# Selecting, from elemental crystals, a crystal of given elastic constant C12

The question considered here is which of 13 elemental crystals reaches an elastic constant C12 of 95.65 GPa to within 5.00 GPa. Calculations in UPET with PET-MAD-S 1.6 address it, candidate by candidate. Earlier calculations provide the volume per atom for every candidate. These values are collected below.

| candidate | structure | volume per atom (Å³) |
|---|---|---|
| Mo | bcc | 15.8 |
| Ag | fcc | 17.5 |
| Sb | Pm-3m | 29.3 |
| Ti | hcp | 17.4 |
| Si | P6_3/mmc | 20.2 |
| Na | hcp | 37.8 |
| Th | fcc | 30.7 |
| Pt | fcc | 15.4 |
| Sr | bcc | 55.7 |
| Ge | diamond | 23.0 |
| As | Pm-3m | 20.0 |
| Nb | P6/mmm | 18.5 |
| Hf | hcp | 22.5 |

Earlier results for elemental crystals show that those with a larger volume per atom mostly have a lower elastic constant C12. This tendency guides the choice of candidates here.

The first candidate is Mo, with an elastic constant C12 of 106.32 GPa. This value is too high, so a crystal with a larger volume per atom is considered next: Ag, whose volume per atom is 17.5 Å³. It gives 72.35 GPa. The result is below the target, which points to a crystal with a smaller volume per atom. For Ti, with a volume per atom of 17.4 Å³, the value obtained is 97.53 GPa. For Ti, the result of 97.53 GPa meets the target of 95.65 GPa, so the search concludes after three runs.